Question: which of 10 crystals that contain germanium has a band gap of 0.66 eV, within 0.10 eV? The band gap is calculated with HSE06 in the unnamed code, one candidate at a time.

Earlier calculations already provide the mean nearest-neighbour distances of the candidates, shown here:

| candidate | structure | mean nearest-neighbour distance (Å) |
|---|---|---|
| Ag2GeTeS2 | Imm2 | 2.391 |
| TiVSi2Ge2 | F222 | 2.523 |
| Ge5SnN8 | Pm | 1.845 |
| BeGeN2 | I-42d | 1.790 |
| MnCoIrGe | F-43m | 2.582 |
| Os3Ge | P6_3/mmc | 2.628 |
| GeSnC2 | P-4m2 | 2.060 |
| Si6Ge5C | P31m | 2.185 |
| CoGe2 | fluorite | 2.414 |
| RuGe | P2_13 | 2.437 |

Earlier results for crystals that contain germanium show that a larger mean nearest-neighbour distance mostly goes with a smaller band gap, which guides the choice. The first candidate, TiVSi2Ge2, gives 0.00 eV. To go up, the next choice is Ag2GeTeS2, whose mean nearest-neighbour distance of 2.391 Å is smaller. It gives 1.00 eV. A straight line through the two latest results reaches the target at a mean nearest-neighbour distance of about 2.436 Å. Next is RuGe, the closest left at 2.437 Å, giving 0.61 eV. The result meets the target of 0.66 eV, which ends the search with this crystal.